**Candidate crystals that contain cadmium for a prescribed mean nearest-neighbour distance**

The question is which of 16 crystals that contain cadmium has a mean nearest-neighbour distance of 2.4242 Å, to within 0.0300 Å. Candidates are calculated one after the other with r2SCAN in VASP 6.6.1. The mean atomic mass of each candidate needs no new calculation. It is given in the table below.

| candidate | mean atomic mass (u) |
|---|---|
| ZnGa4CdSe8 (C2) | 78 |
| Zn2CdSe3 (P3m1) | 80 |
| Cd3Pb9Te6SeS5 (Cm) | 134 |
| MgZn2CdTe2Se2 (Cmm2) | 85 |
| MgCdHgTe3 (Imm2) | 120 |
| Li2CdGeTe4 (I-42m) | 89 |
| CdPbSe2 (P4/mmm) | 119 |
| Ga2CdTe4 (I-4) | 109 |
| ZrCd3 (Cu3Au type) | 107 |
| ScInCd2O5 (P6_3/mmc) | 52 |
| ZnBeCdHgS4 (Cm) | 64 |
| CdPbAs2 (Aem2) | 117 |
| ZnIn4CdS8 (F-43m) | 64 |
| CdPb (P4/mmm) | 160 |
| Mg2CdSe2S (Imm2) | 59 |
| In2CdSe2S2 (C2) | 81 |

In crystals that contain cadmium, the mean nearest-neighbour distance has mostly increased with the mean atomic mass in earlier results. The search relies on this tendency when choosing candidates. For the first candidate, MgCdHgTe3, the mean nearest-neighbour distance is 2.8176 Å. The result is above the target. Moving to a lower mean atomic mass leads to In2CdSe2S2, whose mean atomic mass is 81 u. The calculation gives 2.5281 Å. This result is too high. A crystal with a lower mean atomic mass is taken next. This is ZnBeCdHgS4, with a mean atomic mass of 64 u, and it gives 2.3030 Å. A linear estimate from the last two results places the target near a mean atomic mass of 73 u. The closest remaining candidate is ZnGa4CdSe8, at 78 u. Its result is 2.4383 Å. This crystal meets the target of 2.4242 Å within the tolerance. Four runs were needed in total.